To find a crystal with a defect formation energy of 5.6 eV (within 0.2 eV) among 9 zinc vacancies, I ran SevenNet-l3i5 calculations in SevenNet 0.13.0, one candidate after another.

The candidates' outward shifts of the neighbours, from calculations done earlier, are set out in this table:

| candidate | crystal structure | defect | mean outward shift of neighbours (Å) |
|---|---|---|---|
| RbZn4As3 | P4/mmm | Zn vacancy, cell of 31 atoms | 0.0 |
| Mg4Zn3O7 | Cm | Zn vacancy (site 3 of 3), cell of 27 atoms | 0.1 |
| ZnHgSeS | R3m | Zn vacancy, cell of 27 atoms | 0.1 |
| Mg2ZnCdO4 | P4mm | Zn vacancy, cell of 31 atoms | 0.1 |
| CaZn2P2 | P-3m1 | Zn vacancy, cell of 29 atoms | 0.1 |
| MgZn5O6 | C222 | Zn vacancy (site 3 of 3), cell of 23 atoms | 0.2 |
| Zn2SeS | P3m1 | Zn vacancy (next to 1 S and 3 Se), −3% biaxial strain in the (0001) plane, cell of 35 atoms | -0.3 |
| MgZnSiO4 | I2_12_12_1 | Zn vacancy, cell of 27 atoms | 0.2 |
| Cu2ZnSnS4 | I-4 | Zn vacancy, cell of 31 atoms | -0.1 |

For zinc vacancies, previous results suggest that where the outward shift of the neighbours is larger, the defect formation energy is mostly higher too. I let that guide the search. The search began with the Zn vacancy in CaZn2P2, giving 1.4 eV. The value falls short, which calls for a larger outward shift of the neighbours. The Zn vacancy in MgZn5O6, with 0.2 Å, gave 5.5 eV. So this is the crystal in question, and the search ended after two runs.